## Search for the pressure that gives FeNi3 (R-3m) a target volume per atom

At which pressure does FeNi3 (R-3m) have a volume per atom of 10.15 Å³? A deviation of up to 0.03 Å³ is accepted. The search uses PBEsol calculations run in VASP. Runs are possible only at the following settings: 0, 3, 6, 9 and 12 GPa.

The first run is made at 0 GPa. It gives 10.54 Å³. The last result was too high. It follows from physics that pressure lowers the volume per atom. The search accordingly proceeds to 3 GPa. The run gives 10.40 Å³. Drawing a straight line through the last two runs puts the target at about 8.4 GPa. The run is made at 9 GPa, as close as possible. It gives 10.15 Å³. The tolerance is met. The search concludes with three runs in total.